At which pressure does the band gap of Se2C (Pnma) come to 1.7 eV, within 0.1 eV? This is determined with rev-vdW-DF2 in CP2K. The calculations use structures previously relaxed with HSE06+D3. Runs exist for 0, 2, 4 and 8 GPa and for no other setting.

The calculation at 0 GPa comes first and gives 2.4 eV. The first run, at the limit of the available settings, gave too high a value. Only the settings on one side are left, and 4 GPa is tried next: 1.3 eV. From a straight line through the last two results, the target lies at about 2.5 GPa. We run at 2 GPa, the nearest setting available, and obtain 1.7 eV. The target of 1.7 eV is thus met within tolerance, after three runs.